This section looks for the biaxial strain in the (110) plane at which the volume per atom of Al2RuMo5 (P-4m2) is 14.541 Å³, within 0.030 Å³. All runs use PBEsol in GPAW. Calculations can be carried out only at the following settings: -1.6, -0.8, 0, +0.8 and +1.6 %.

The search starts at 0 %, which gives 14.700 Å³.

At this stage the value is too high. Given that stretching a crystal usually gives it more volume, -1.6 % is the setting to try next, and it gives 14.421 Å³.

The last two runs, joined by a straight line, put the target near -0.91 %. -0.8 % is the closest available setting and gives 14.559 Å³.

This is within the tolerance of the target, and the search ends.